# Search among crystals of four elements for a target formation energy

This search runs through 16 crystals of four elements one at a time, calculating the formation energy with PBEsol in VASP, until one gives -1.5998 eV/atom within 0.1000 eV/atom.

Each candidate has a mean nearest-neighbour distance from earlier calculations. These are listed below.

| candidate | mean nearest-neighbour distance (Å) |
|---|---|
| Li3InCo2O6 (C2/m) | 1.966 |
| Zn2AlAuTe4 (I-42m) | 2.642 |
| LuMgZn3In3 (P-4m2) | 2.954 |
| MgSc4ZnS8 (F-43m) | 2.430 |
| ZnIrRuSn (P4mm) | 2.657 |
| RbK2Au3Sb2 (R3m) | 3.030 |
| AlIn7Sb2As6 (Pm) | 2.615 |
| TaCrMo2P4 (Pmm2) | 2.410 |
| YAl2GaN4 (C2/m) | 2.054 |
| Ca3HfTiO7 (I4mm) | 2.062 |
| TaNbCN (P-6m2) | 2.215 |
| Al3In3Sb4P2 (P3m1) | 2.568 |
| Y2WSiO8 (I-4) | 1.830 |
| AlGaIn2Sb4 (Amm2) | 2.710 |
| K2BiSbO4 (C2) | 2.201 |
| HfVSiC (P4/mmm) | 2.301 |

The search is guided by earlier results for crystals of four elements, in which a larger mean nearest-neighbour distance mostly came with a higher formation energy. For AlGaIn2Sb4, the first candidate, the formation energy is -0.0753 eV/atom. Since the value is above the target, the search moves to a smaller mean nearest-neighbour distance. TaNbCN, at 2.215 Å, yields -0.8225 eV/atom. This is too high, so the next candidate has a smaller mean nearest-neighbour distance: Li3InCo2O6, with 1.966 Å. It gives -1.5993 eV/atom. The search ends with this crystal.